Calculations at the PBE+D3(BJ) level with VASP 6.6.1 were used to find the biaxial strain in the (0001) plane for which the density of MoTeSe (P-6m2) equals 7.56 g/cm³ to within 0.02 g/cm³. The search is limited to the values -1, 0, +1 and +2 %, at which calculations can be performed.

A first run at 0 % gave 7.67 g/cm³.

The value obtained so far was too high. Since stretching a crystal usually lowers its density, the search moved to +2 %, which gave 7.44 g/cm³.

Linear estimation from the last two runs gives approximately +1.0 %. The calculation was therefore performed at +1 %, the nearest setting available, and gave 7.55 g/cm³.

This is within the tolerance, and the search was therefore ended.